For MnNi2Sn (Heusler), I determine with PBE calculations in VASP 6.6.1 the share of Mn replaced by Mg at which the net spin moment per atom comes to 0.2 μB within 0.1 μB. The settings available to me were 0, 25, 50 and 75 %, and I have no results in between.

The initial run at 50 % gives a value of 0.5 μB.

The value so far exceeds the target. To find the right direction, I make a second run at 75 % and find 0.2 μB. This matches the target of 0.2 μB within the tolerance, so I stopped the search after two runs.